Matching a target substitution energy among lead-doped crystals

We search 12 lead-doped crystals for one with a substitution energy of 2.4 eV within 0.2 eV, calculating the substitution energy with PBEsol in VASP for one candidate at a time. The table below lists the change in volume per atom of each candidate from earlier calculations.

```
candidate   crystal structure                      defect  change in volume (%)
Al4BSbAs4                  Cm  Pb-doped, cell of 30 atoms                   1.9
PtBiSb                     R3  Pb-doped, cell of 24 atoms                   0.7
ZnAg2SnS4                 I-4  Pb-doped, cell of 32 atoms                   0.8
GaInAsN                  P3m1  Pb-doped, cell of 36 atoms                   1.5
ScAlGa2N4                  Pm  Pb-doped, cell of 32 atoms                   2.0
SiSn                     P3m1  Pb-doped, cell of 24 atoms                   0.5
Al2GaN3                    Cm  Pb-doped, cell of 36 atoms                   3.8
In2Au2SnSb               Pmm2  Pb-doped, cell of 24 atoms                   1.1
AlP               zinc blende  Pb-doped, cell of 32 atoms                   2.3
Al3Ag                    Cmmm  Pb-doped, cell of 32 atoms                   2.8
Ga2InSb2As               P3m1  Pb-doped, cell of 24 atoms                   3.1
Sc3InN4                  R-3m  Pb-doped, cell of 32 atoms                   0.8
```

For lead-doped crystals, earlier results link a larger change in volume per atom to a higher substitution energy in most cases, which directs the search.

The search begins with Pb-doped GaInAsN, which yields 1.1 eV.

Being below the target, this points to a crystal with a larger change in volume per atom, and Pb-doped AlP, at 2.3 %, yields 2.5 eV.

This crystal therefore matches the target of 2.4 eV, and the search stops after two runs.